**Which biaxial strain in the (0001) plane gives Al3Ga3SbAs5 (P3m1) the wanted volume per atom**

This exercise finds the biaxial strain in the (0001) plane giving Al3Ga3SbAs5 (P3m1) a volume per atom of 23.390 Å³, within 0.070 Å³. All runs are r2SCAN calculations in the unnamed plane-wave code. The calculations can be set up for the following settings and no others: -2, -1, 0, +1 and +2 %.

The first run, at 0 %, gives 23.785 Å³. So far the result is too high. We know that stretching a crystal usually gives it more volume. This points to -2 % as the next setting, which gives 23.056 Å³.

A straight line through the last two points hits the target at about -1.1 %. At -1 %, the closest available, we obtain 23.419 Å³. This meets the target of 23.390 Å³ within the tolerance, and the search stops.